Among 9 crystals that contain zinc, we look for one whose mean nearest-neighbour distance comes to 2.97 Å within 0.03 Å, calculating the mean nearest-neighbour distance with PBEsol in VASP 6.6.1 for one candidate after another. The mean atomic mass is already known for every candidate and is listed in the table below.

| candidate | mean atomic mass (u) |
|---|---|
| MgZnCd2O4 (Cmc2_1) | 47.31 |
| SrZnSi2O6 (C2/c) | 30.52 |
| Zn2InHg (F-43m) | 111.54 |
| ZnAg2HgAs2S6 (P1) | 68.66 |
| MgZn4HgO6 (Cm) | 48.53 |
| VZn3 (Cu3Au type) | 61.77 |
| Zn4Cd6Te3SeS6 (P1) | 79.51 |
| NaLaZn4P4 (P2/m) | 54.73 |
| Hf2Zn2GeO8 (C2/m) | 52.95 |

In earlier results for crystals that contain zinc, the mean atomic mass and the mean nearest-neighbour distance have mostly risen together, so that a higher mean atomic mass points to a larger mean nearest-neighbour distance. This serves as a guide for the search.

For the first candidate, MgZn4HgO6, the mean nearest-neighbour distance is found to be 1.99 Å.

This is too low, so a crystal with a higher mean atomic mass comes next: Zn2InHg, whose mean atomic mass is 111.54 u. It gives 2.96 Å.

The value lies within the tolerance, so this is the crystal the search was meant to find.